### The biaxial strain in the (110) plane needed for a set strain normal to the plane of La3In (Cu3Au type)

Which biaxial strain in the (110) plane brings the strain normal to the plane of La3In (Cu3Au type) to 0.8 % within 0.2 %? PBE runs in SIESTA decide it. Only -2, -1, +1 and +2 % are available as settings.

The first setting, +1 %, gives −0.8 %. The value is too low. Since a crystal that is stretched in a plane usually gets thinner across it, the next setting is −1 %, which gives 0.8 %. This lies within tolerance. No further runs are needed.